Which of 10 crystals that contain aluminium has a band gap of 3.291 eV, within 0.100 eV? The band gap is computed one candidate at a time with MS2 in GPAW 26.7.0. Here are the candidates with their mean nearest-neighbour distance, taken from earlier calculations:

```
candidate             mean nearest-neighbour distance (Å)
LiAl2Ni (Heusler)                                  2.5324
ScAl2GaN4 (P4mm)                                   2.0133
LiZrAlPd (F-43m)                                   2.7389
Al2Au (antifluorite)                               2.6046
AlBN2 (P-4m2)                                      1.6924
AlCoAg (I4mm)                                      2.4955
AlInP2 (R3m)                                       2.4103
AlGaB2N4 (Amm2)                                    1.6947
Al3AsP2 (P3m1)                                     2.3836
Zr3Al3Cu2Pd (P-62m)                                2.6077
```

The choice uses a trend from earlier results for crystals that contain aluminium: where the mean nearest-neighbour distance is larger, the band gap is mostly smaller.

Starting with LiAl2Ni: 0.000 eV. Fell short. Next, AlBN2, whose mean nearest-neighbour distance is smaller at 1.6924 Å, gives 3.471 eV. A straight line through the last two results puts the target at a mean nearest-neighbour distance of about 1.7360 Å. Closest among those left is AlGaB2N4 (1.6947 Å), which gives 3.291 eV. So this one matches 3.291 eV, and the search ends here.